Screening crystals of four elements for a target effective hole mass

One candidate at a time, the effective hole mass is calculated with LDA in Quantum ESPRESSO until one of 9 crystals of four elements gives 1.345 mₑ within 0.050 mₑ. Geometries come from an earlier relaxation with rev-vdW-DF2.

Band gap of each candidate, from earlier calculations:

```
candidate	structure	band gap (eV)
Mo2TeSe2S	P3m1	0.56
Ge2BiSbTe5	P3m1	0.37
VPb3PO8	R3m	3.02
Ge4TeSeS2	Pm	0.41
Sr2Pb2SO3	Fmm2	0.58
SnPbSeS	Amm2	0.58
Ge4TeSe2S	Pm	0.50
Mo4Te3Se4S	Pm	0.60
WMo3Te4S4	Pm	0.47
```

Guide for the search: in crystals of four elements, earlier results pair a larger band gap mostly with a larger effective hole mass.

For Ge2BiSbTe5, calculated first, the result is 0.062 mₑ.

Being below the target, this result points to a crystal with a larger band gap. Mo4Te3Se4S, whose band gap is 0.60 eV, gives 1.334 mₑ.

The target was 1.345 mₑ, and this crystal meets it. Search stopped after two runs.